Among 12 crystals of space group P2_1/c, I searched for the one whose density is 7.579 g/cm³, with a tolerance of 0.200 g/cm³. I calculated the density for each candidate in turn using PBEsol in the unnamed code.

I started from the known mean atomic mass of the candidates, listed below.

```
candidate  mean atomic mass (u)
SrSnS2                       68
TiSiO4                       23
FeSbTe                      102
IrAs2                       114
ZrO2                         41
ZrSnO4                       46
AlWO4                        46
ZnP4                         38
CdP4                         47
HgP4                         65
ScAl2InO6                    31
CoAs2                        70
```

My choice was guided by a trend in earlier results for crystals of space group P2_1/c: those with a higher mean atomic mass mostly also have a higher density.

1. I started with ScAl2InO6, which gave 4.763 g/cm³.
2. Since the result was below the target, I moved to a higher mean atomic mass and tried HgP4 (65 u), which gave 5.173 g/cm³.
3. To bring the result up, I went to FeSbTe, which has a higher mean atomic mass (102 u). Its result was 8.553 g/cm³.
4. Since the result was above the target, I moved to a lower mean atomic mass and tried CoAs2 (70 u), which gave 7.700 g/cm³.

This crystal is the one I was looking for, so the search ended there.